Which of 11 crystals of four elements has an effective hole mass of 1.0 mₑ, within 0.1 mₑ? The effective hole mass is calculated for one candidate at a time with WC in SIESTA. The geometries come from a prior relaxation with PBE.

Known band gaps from earlier calculations, one per candidate:

| candidate | structure | band gap (eV) |
|---|---|---|
| Ba3SrNb2O9 | P6_3/mmc | 3.271 |
| AlInCdO4 | R3m | 0.812 |
| Ba2VGaO6 | Pmm2 | 0.983 |
| In8TeSeS6 | Cm | 1.201 |
| Zn2CdSeS2 | P3m1 | 0.569 |
| CrAlCdS4 | Imma | 1.024 |
| Rb3KPd6Te8 | C2 | 0.447 |
| Ba2SrTi3O9 | P3m1 | 2.371 |
| Mg2SiSnN4 | I-4 | 2.101 |
| AlGa5As2P4 | P3m1 | 0.459 |
| ScAl2GaO6 | R3 | 4.327 |

In earlier results on crystals of four elements, the effective hole mass was mostly larger for those with a larger band gap. This trend guides the choice.

The first calculation, for AlGa5As2P4, gives an effective hole mass of 0.2 mₑ. Since the value falls short of the target, we pick Mg2SiSnN4, with a larger band gap of 2.101 eV. Its result is 1.1 mₑ. This crystal is the match, and the search concludes.